Here I looked for the biaxial strain in its plane that gives GaIn5Te4Se2 (single layer) a film height of 5.59 Å, allowing a deviation of 0.01 Å. All runs used PET-MAD-S 1.6 in UPET 0.3.1. Keep in mind that we can only run the calculations at 0, +1, +2 and +3 %, so the answer has to be one of those settings.

Starting at +2 %, the value is 5.64 Å. That is too high, and one run alone does not tell which way to go, so the second run is at 0 %. It gives 5.73 Å. The last two points, joined by a straight line, hit the target at about +3.1 %. The nearest setting to that is +3 %, which comes out at 5.59 Å. This is close enough to the target of 5.59 Å, and the search ends after three runs.